The aim was to identify, among 12 crystals of space group Pmm2, a crystal whose mean nearest-neighbour distance equals 2.75 Å to within 0.02 Å. Calculations at the revTPSS level were run with VASP for one candidate at a time. Known values of the mean atomic mass for the candidates are listed as follows.

| candidate | mean atomic mass (u) |
|---|---|
| In4SbAs2P | 95.23 |
| CdCuSnO3 | 57.11 |
| Si4Ge3Sn | 56.12 |
| NbWC2 | 75.19 |
| VCd2SbAs4 | 87.15 |
| Al4SbAsP2 | 45.82 |
| Ca2Li2SbAs | 48.45 |
| SiGeSn2 | 84.53 |
| TaCd2SbAs4 | 103.40 |
| NbCd2SbAs4 | 92.40 |
| Ta3Al3Ru2 | 103.24 |
| AgIrW2 | 166.94 |

For crystals of space group Pmm2, it was found earlier that the mean nearest-neighbour distance is mostly larger where the mean atomic mass is higher. This trend is used in selecting candidates.

A first calculation for NbWC2 gave 2.21 Å.

Since the last result was too low, a candidate with a higher mean atomic mass was taken. For AgIrW2 (166.94 u), 2.75 Å was obtained.

This crystal is therefore the one that was sought, and the search is ended.